**Choice of the share of P replaced by N for a prescribed density of BP (zinc blende)**

For BP (zinc blende), the share of P replaced by N required for a density of 3.122 g/cm³ within 0.030 g/cm³ is located by successive PBE+D3(BJ) runs in SIESTA. Calculations are available only at the following settings: 0, 33.3, 66.7 and 100 %.

The first setting, 0 %, yields 2.966 g/cm³. An extreme setting was tried first. Its result was too low, which leaves only the settings on one side of it. Of these, 33.3 % is run next and gives 3.135 g/cm³. This meets the target of 3.122 g/cm³ within tolerance, and the search stops.